This memo records a search for the pressure at which HgTe (rock salt) has a Fermi velocity of 8.92 ×10⁵ m/s, within 0.05 ×10⁵ m/s, using HSE06 in VASP 6.6.1. The set of permitted settings is 0, 1, 2, 3 and 4 GPa. Runs outside this set are not possible.

A first calculation at 1 GPa returns 9.19 ×10⁵ m/s.

The result is above the target. A second run at 0 GPa is needed to see which way to go, and it gives 8.92 ×10⁵ m/s. This satisfies the tolerance, so no further runs are needed. Total: two runs.